Among 13 crystals of the Cu3Au type, is there one whose density comes to 6.3 g/cm³, within 0.3 g/cm³? The density of each candidate is worked out in turn, using SCAN in GPAW.

The candidates and their known values of mean atomic mass are these:

```
candidate  mean atomic mass (u)
AlCo3                     50.95
YAl3                      42.46
ScGa3                     63.53
HfRu3                    120.42
InPt3                    175.01
NaPb3                    161.15
CaPb3                    165.42
BaPb3                    189.73
NiMo3                     86.64
SrPb3                    177.30
YGa3                      74.52
YTl3                     175.51
ScPd3                     91.05
```

Earlier results for crystals of the Cu3Au type show that those with a higher mean atomic mass mostly have a higher density as well, which helps to guide the choice.

First up is YAl3: its density comes out at 3.7 g/cm³. The last result is too low. Going to a higher mean atomic mass means NiMo3, with 86.64 u, and its result is 10.1 g/cm³. A linear estimate from the two latest results places the target at about 60.41 u in mean atomic mass. ScGa3, at 63.53 u, is the closest remaining candidate, giving 6.3 g/cm³. This is the crystal being sought, so the search ends here.